We looked for the biaxial strain in the (010) plane at which Mo3SnS8 (Imm2) has a mean nearest-neighbour distance of 2.4342 Å, to within 0.0007 Å, using PBE+D3(BJ) in the unnamed plane-wave code. Runs were only possible at 0, +0.75, +1.5 and +2.25 %.

We started at 0 %, which gave 2.4256 Å. Because stretching a crystal usually moves its atoms apart and the last result was too low, the next setting followed directly: +0.75 %. Its run gave 2.4301 Å. The last two runs, joined by a straight line, pointed to about +1.43 %. The next run was at +1.5 %, the nearest available setting, and gave 2.4345 Å. This was close enough to 2.4342 Å, which ended the search after three runs.